Here's the question. At what biaxial strain in the (0001) plane does the density of Cr3C2N (P-62m) reach 6.483 g/cm³, within 0.020 g/cm³? We answer it with PET-MAD-S 1.6 calculations in UPET. We can't pick any setting we like. We can run at -1.6, -0.8, 0, +0.8 and +1.6 %, and only there.

The first run is at -0.8 %, and it gives 6.687 g/cm³.

Our value is too high. Because stretching a crystal usually lowers its density, the next step is 0 %. It gives 6.610 g/cm³.

A linear estimate from the last two runs says about +1.32 %. Closest available is +1.6 %. It gives 6.444 g/cm³.

Between 0 % and +1.6 % the value crosses the target. So +0.8 % is next. It comes out at 6.530 g/cm³.

+0.8 % and +1.6 % are neighbours. The target of 6.483 g/cm³ lies between their results. Neither result is within the tolerance, though. The closest is +1.6 %, with 6.444 g/cm³. A straight line between the two reaches 6.483 g/cm³ at about +1.24 %.

Let's put all the runs in one table, first to last.

```
strain (%)  density (g/cm³)
-0.8                  6.687
0                     6.610
1.6                   6.444
0.8                   6.530
```